The question is which biaxial strain in the (10-10) plane brings the density of NaLiTaNbO6 (R3) to 5.77 g/cm³, within 0.01 g/cm³. Runs with PBE in SIESTA are used to find it. The search is restricted to -1, 0, +1 and +2 %, since runs are possible at these settings alone.

Starting at +2 %, the calculation returns 5.53 g/cm³. The last result was too low. The correction follows from the fact that stretching a crystal usually lowers its density. The next run was made at 0 %. This gave 5.69 g/cm³. A linear estimate puts the target at roughly -1.0 %. The nearest setting, -1 %, gives 5.77 g/cm³. This result lies within the tolerance, so the search ends here.